The aim is to find the strain along [1-100] under uniaxial stress at which the volume per atom of ScGa2InO6 (R3) reaches 10.823 Å³, within 0.009 Å³. Calculations with PBEsol in VASP are used to answer this. Because the runs were restricted to -3.6, -2.4, -1.2 and 0 %, intermediate settings are not considered here.

For the first run, at 0 %, the value obtained is 10.924 Å³.

It is known that stretching a crystal usually gives it more volume. With the current value too high, the search therefore continues at −1.2 %, where the result is 10.883 Å³.

From a straight line through the latest two points, the target is expected at about −3.0 %. The next run therefore uses −2.4 %, the closest available setting, and yields 10.842 Å³.

The direction of the last step was correct, but the target was not reached. Continuing to −3.6 % gives 10.799 Å³.

The target 10.823 Å³ falls between the results for −3.6 % and −2.4 %, which are adjacent settings. Both miss the tolerance. Closest: −2.4 %, at 10.842 Å³. A straight line between the two results crosses the target near −2.9 %.